The aim was to find the pressure at which the mean nearest-neighbour distance of SiGe2C (P3m1) reached 2.064 Å, within 0.004 Å. Calculations with PBE in VASP were used to answer this. The workflow allowed runs at 0, 4, 8, 12 and 16 GPa and at no other settings.

A first calculation was made at 4 GPa. The result was 2.120 Å.

The current value was too high, and pressure usually brings the atoms closer together. Accordingly, 12 GPa was chosen as the next setting. Its run gave 2.080 Å.

A straight line through the last two runs reached the target at about 15.2 GPa. The nearest setting available was 16 GPa, which gave 2.064 Å.

With the result within the tolerance around the target of 2.064 Å, the search was complete after three runs.